In this part I wanted to find out at which pressure the volume per atom of K3InCl6 (Fm-3m) reaches 28.06 Å³, within 0.20 Å³. To answer this I ran calculations with PBEsol in VASP. The settings available to me were 0, 1.5, 3 and 4.5 GPa, and no others.

I began with a run at 0 GPa, which gave 31.37 Å³. The value so far was too high. Since pressure lowers the volume per atom, I moved to 1.5 GPa, which gave 29.40 Å³.

I drew a straight line through my last two results, which crosses the target near 2.5 GPa. The nearest setting available was 3 GPa, giving 27.99 Å³. That is close enough to the target of 28.06 Å³, and the search ended after three runs.